Using GLLB-SC in GPAW, candidates from 12 crystals of space group R-3c that contain oxygen are calculated one after another to find a minimum direct gap of 5.85 eV, within 0.30 eV. Structures used here come from an earlier relaxation with PBE.

The table below lists the mean atomic mass, already known, for each candidate.

```
candidate  mean atomic mass (u)
TeO3                      43.90
Al2O3                     20.39
LiNbO3                    29.57
Ga2O3                     37.49
WO3                       57.96
NaNO3                     17.00
CdCO3                     34.48
MgCO3                     16.86
YAlO3                     32.78
Y2O3                      45.16
NbCuO3                    40.89
ZnCO3                     25.08
```

Earlier results for crystals of space group R-3c that contain oxygen show that those with a higher mean atomic mass mostly have a smaller minimum direct gap, and this guides the choice.

The search opens with Al2O3, which gives 9.24 eV. Too high. Next comes Ga2O3, whose mean atomic mass is higher, at 37.49 u, and its result is 4.56 eV. Linear estimation from the last two results suggests a mean atomic mass of about 32.78 u. With 32.78 u, YAlO3 is the nearest candidate left. It yields 8.55 eV. According to a straight line through the last two points, a mean atomic mass of about 35.97 u should meet the target. The closest remaining choice, CdCO3 at 34.48 u, gives 5.73 eV. Here the search stops, since this crystal meets the target within the tolerance.